The question here is at which strain along [110] under uniaxial stress the band gap of ZrO2 (P4_2/nmc) reaches 4.021 eV, within 0.009 eV. We answer it with PBEsol calculations in GPAW. The available settings are limited to -0.75, 0, +0.75 and +1.5 %.

The first run, at +1.5 %, gives 3.847 eV. The first run already used a setting at one end of the range, and its result came out too low. That leaves only the settings on one side, so the next run uses +0.75 %, which gives 3.917 eV. We are heading in the right direction, just not far enough yet. At -0.75 % the result is 4.024 eV. That is within the tolerance, so the search ends here.